### Finding the pressure that gives NbPI (P-6m2) a chosen volume per atom

Which pressure yields a volume per atom of 21.957 Å³ (within 0.080 Å³) for NbPI (P-6m2)? We answer with rev-vdW-DF2 calculations in Quantum ESPRESSO 7.5. The set of possible settings consists of 0, 0.5, 1, 1.5 and 2 GPa and nothing in between.

The first run, at 0 GPa, gives 25.239 Å³. The current result is too high. We use the fact that pressure lowers the volume per atom and choose 1 GPa as the next setting. This run gives 22.381 Å³.

The value approaches the target without reaching it, so we run at 1.5 GPa. The result is 22.180 Å³. The linear estimate from the last two runs points to about 2.05 GPa. We run at 2 GPa, the closest available setting, and obtain 21.984 Å³. With this run the target 21.957 Å³ is met within the tolerance. The search is complete after four runs.